Here the goal is a density of 6.54 g/cm³ for LaAs (rock salt), to within 0.02 g/cm³, by adjusting the pressure. I did the calculations with PBEsol in GPAW 26.7.0. For this I'm restricted to runs at 0, 1, 2, 3 and 4 GPa.

First I tried 3 GPa. That gives 6.46 g/cm³. So far the value is too low. We know that pressure raises the density, so the next setting I tried was 4 GPa. It gave 6.54 g/cm³. That meets the target within the tolerance, after two runs.